The search concerns W3MoSi8 (C2/m): which strain along [100] under uniaxial stress gives a volume per atom of 13.31 Å³, within 0.01 Å³? It is carried out with PET-MAD-S 1.6 in UPET. Runs are restricted to the settings -2.25, -1.5, -0.75 and 0 %.

First, −0.75 % is tried, giving 13.25 Å³. The value so far is too low. Since stretching a crystal usually gives it more volume, 0 % was run next. It gave 13.31 Å³. This is close enough to the target. The search was completed in two runs.